For SrNi2As2 (I4/mmm), the share of Ni replaced by Cu is sought that gives a volume per atom of 19.34 Å³, with a tolerance of 0.09 Å³. All runs use PBE in VASP. Calculations can be carried out at the following settings only: 0, 25, 50, 75 and 100 %.

At 50 % the first result is 18.70 Å³. The value falls short of the target, and one run does not show which way to go, so 75 % is tried next. It gives 19.08 Å³. The last two runs, joined by a straight line, place the target at about 92 %. At 100 %, the nearest setting available, the result is 19.51 Å³. Settings 75 % and 100 % are neighbours, and the target of 19.34 Å³ lies between their results. Neither result is acceptable. The closest is that for 100 %, namely 19.51 Å³, and linear interpolation between the two suggests the target would be met at about 90 %.